Screening crystals of space group P3m1 that contain sulfur by formation energy

We calculate the formation energy of 13 crystals of space group P3m1 that contain sulfur one after another, with LDA in CP2K, until one lands within 0.0300 eV/atom of -0.8024 eV/atom. From earlier calculations, the candidates have the following mean nearest-neighbour distances:

| candidate | mean nearest-neighbour distance (Å) |
|---|---|
| Ga4TeSe2S | 2.437 |
| Mg2ZnCd3Se2S4 | 2.459 |
| Cd3HgTe2S2 | 2.589 |
| MgHgS2 | 2.472 |
| ZnCd3S4 | 2.431 |
| MgCdS2 | 2.465 |
| Pb2SeS | 2.867 |
| MgZnS2 | 2.335 |
| Mg3HgSe2S2 | 2.494 |
| Cd2Hg2SeS3 | 2.532 |
| Cd6Te2Se3S | 2.621 |
| Ga3InSe2S2 | 2.426 |
| Al8Se7S | 2.416 |

The choice follows a trend seen in earlier results for crystals of space group P3m1 that contain sulfur. Those with a larger mean nearest-neighbour distance mostly have a higher formation energy.

The first candidate is Ga3InSe2S2, with a formation energy of -0.6078 eV/atom.

That is too high, so the next candidate has a smaller mean nearest-neighbour distance: MgZnS2, at 2.335 Å. It gives -1.1615 eV/atom.

The last two results, joined by a straight line, call for a mean nearest-neighbour distance near 2.394 Å. Among the candidates left, Al8Se7S at 2.416 Å comes nearest and gives -0.7454 eV/atom.

After three runs, no candidate remains in the expected range. Judging by the results and the rule behind the search, the wanted crystal should have a mean nearest-neighbour distance between 2.335 Å and 2.416 Å. No untried crystal lies there. The closest result comes from Al8Se7S, with -0.7454 eV/atom.